Crystals of three elements: selection by mean nearest-neighbour distance

The aim is to find, among 11 crystals of three elements, one with a mean nearest-neighbour distance of 1.8656 Å to within 0.0500 Å. Candidates are calculated one after another using MACE-MPA-0 in MACE 0.3.16. The mean atomic mass is already known for every candidate and is listed below.

```
candidate  structure  mean atomic mass (u)
VZnO3           Cmcm                    33
Ni8CN          Fm-3m                    50
HfTaN         Pmn2_1                   124
TiTaO4          Cmmm                    49
Ge2SnC3         P3m1                    50
LiGa2Ru      Heusler                    62
Sr2CaSe3       P-3m1                    75
Hg2SeS            Cm                   128
CdBi2O6       Pmn2_1                    70
EuZnS2          R-3m                    70
Pb5Se3S2        C2/m                   134
```

Among crystals of three elements, a higher mean atomic mass has mostly gone with a larger mean nearest-neighbour distance in earlier results. The choice of candidate follows this.

1. First in line is CdBi2O6. Its calculated mean nearest-neighbour distance is 2.1581 Å.
2. Too high a result leads to TiTaO4, a candidate with a lower mean atomic mass (49 u). The calculation gives 2.0154 Å.
3. The value is above the target. Moving to a lower mean atomic mass, the search turns to VZnO3 (33 u), which gives 1.8541 Å.

That crystal meets the target of 1.8656 Å, and the search stops here.